Matching a set energy above the bulk: survey of sheets that contain selenium

The task is to find which of 12 sheets that contain selenium has an energy above the bulk of 0.438 J/m², to within 0.006 J/m². The energy above the bulk is calculated for one candidate at a time with optB88-vdW in CP2K. For each candidate, the mean nearest-neighbour distance from previous calculations is tabulated below.

<table>
<tr><th>candidate</th><th>form</th><th>mean nearest-neighbour distance (Å)</th></tr>
<tr><td>Ge2SeS</td><td>2 layers</td><td>2.5145</td></tr>
<tr><td>HfPtSe2S2</td><td>single layer</td><td>2.4939</td></tr>
<tr><td>PtSe2</td><td>3 layers</td><td>2.5480</td></tr>
<tr><td>PtSnSe4</td><td>single layer</td><td>2.5878</td></tr>
<tr><td>HfSnSe2S2</td><td>2 layers</td><td>2.5835</td></tr>
<tr><td>Zr2HfTiSe8</td><td>2 layers</td><td>2.6443</td></tr>
<tr><td>W2Se3S</td><td>single layer</td><td>2.4920</td></tr>
<tr><td>Hf3Se5S</td><td>single layer</td><td>2.6241</td></tr>
<tr><td>ZrHfTe2Se2</td><td>single layer</td><td>2.7622</td></tr>
<tr><td>BiSbTeSe2</td><td>single layer</td><td>2.9600</td></tr>
<tr><td>WSe2</td><td>single layer</td><td>2.5605</td></tr>
<tr><td>PtSeS</td><td>4 layers</td><td>2.4747</td></tr>
</table>

Past results for sheets that contain selenium suggest that a larger mean nearest-neighbour distance mostly means a lower energy above the bulk, and this is used to guide the search.

We began with Zr2HfTiSe8, which gives 0.402 J/m². This is below the target, so a crystal with a smaller mean nearest-neighbour distance was chosen next: WSe2, whose mean nearest-neighbour distance is 2.5605 Å. It gives 0.403 J/m². The value falls short of the target. We therefore moved to HfPtSe2S2, whose mean nearest-neighbour distance is smaller at 2.4939 Å, and obtained 0.439 J/m². That identifies the crystal sought. The search is complete after three runs.